The task was to find, by calculation with PET-OMat-S in UPET, the biaxial strain in the (0001) plane at which SnSb2Te2Se2 (R-3m) has a density of 6.394 g/cm³ within 0.008 g/cm³. Keep in mind that we can run it at -1.6, -0.8, 0, +0.8 and +1.6 %, and at no other setting.

I started at 0 %, which gave 6.344 g/cm³.

The value so far is too low. Since stretching a crystal usually lowers its density, the next setting belongs on the side that corrects this, so I tried −1.6 %, which gives 6.443 g/cm³.

Drawing a straight line through the last two results puts the target at roughly −0.81 %. The closest setting I could use was −0.8 %, and it gave 6.398 g/cm³.

This result is close enough to 6.394 g/cm³, so no further runs are needed. The search took three runs in total.

I have collected all of these runs in the table below, kept in the order in which they were made.

| strain (%) | density (g/cm³) |
|---|---|
| 0 | 6.344 |
| −1.6 | 6.443 |
| −0.8 | 6.398 |